Question: which of 8 crystals of space group I4mm that contain nitrogen has a density of states near the Fermi level of 0.359 states/eV per atom, within 0.006 states/eV per atom? The density of states near the Fermi level is calculated with LDA in Quantum ESPRESSO, one candidate at a time. All calculations use structures relaxed earlier with r2SCAN. The mean atomic mass of each candidate is already known:

```
candidate  mean atomic mass (u)
HfTiSnN3                   64.5
HfTi3NbN5                  48.5
ZrCr2CN2                   39.2
ZrAlMoN3                   42.7
Ti3NbMoN5                  40.2
ZrTi3NbN5                  39.8
ZrHfTiN3                   59.9
HfTiNbN3                   60.2
```

For crystals of space group I4mm that contain nitrogen, a higher mean atomic mass has mostly gone with a lower density of states near the Fermi level in earlier results, and the choice follows this.

ZrCr2CN2 is calculated first and gives 0.658 states/eV per atom. The value exceeds the target, so the choice moves to a higher mean atomic mass. HfTiSnN3 (64.5 u) gives 0.359 states/eV per atom. This is the crystal sought, and the search stops here after two runs.